Target: density of 7.151 g/cm³ (tolerance 0.100 g/cm³). Candidates: 12 crystals of three elements. Method: PBE+D3(BJ), VASP, one candidate per run. The candidates and their known mean atomic mass:

```
candidate  structure  mean atomic mass (u)
NbSbBr           R3m                 98.19
In2Ge2O7        C2/m                 44.26
Ga3InSb4        P3m1                101.38
Sb2Te2S         P3m1                106.16
Pt3SnS8        P-3m1                 80.04
MgHgS2          P3m1                 72.25
NbInS4         P-6m2                 55.99
VPtS4           P2/m                 62.38
Sb4Te5Se        C2/m                120.40
YBiTe2          P3m1                138.27
ZrVS4           P2/m                 45.07
B6SbN5          Amm2                 21.39
```

Trend used for selection, valid for crystals of three elements: a higher mean atomic mass usually goes with a higher density, according to earlier results.

Sb2Te2S is calculated first. Result: 6.192 g/cm³.

The value is too low. YBiTe2, whose mean atomic mass is higher at 138.27 u, is calculated next and gives 7.081 g/cm³.

This crystal fits the search, which ends after two runs.